Solving for the share of Se replaced by Te at which Cd4SeS3 (P3m1) reaches a target mean nearest-neighbour distance

The question is at which share of Se replaced by Te the mean nearest-neighbour distance of Cd4SeS3 (P3m1) reaches 2.555 Å. A tolerance of 0.001 Å is allowed. Calculations with PBEsol in VASP answer it. We can run the calculation at 0, 33.3, 66.7 and 100 %, and at no other setting.

First run: at 100 %, the value is 2.557 Å.

An extreme setting was tried first. The value there is too high. Only one direction is left open. Setting 66.7 % is run next. It yields 2.552 Å.

The settings 66.7 % and 100 % are neighbours. The target 2.555 Å lies between their results. Neither result is within the tolerance. The closest is 100 %, with 2.557 Å. A straight line between the two results reaches the target at about 87 %.